## Finding the strain along [010] under uniaxial stress that gives Ni3P2O8 (P2_1/c) a chosen volume per atom

At which strain along [010] under uniaxial stress does the volume per atom of Ni3P2O8 (P2_1/c) reach 11.07 Å³, within 0.01 Å³? We answer this with calculations using PET-OMat-S in UPET 0.3.1. The available settings are 0, +1, +2 and +3 %. Values between them cannot be run.

We start at 0 %. The result is 11.02 Å³.

The next run uses +2 % and gives 11.13 Å³. This choice follows from two facts: the value so far is too low, and stretching a crystal usually gives it more volume.

A linear estimate from the last two runs puts the target near +0.9 %. We use the closest available setting, +1 %. It gives 11.07 Å³.

This lies within the tolerance around the target, and the search is complete after three runs.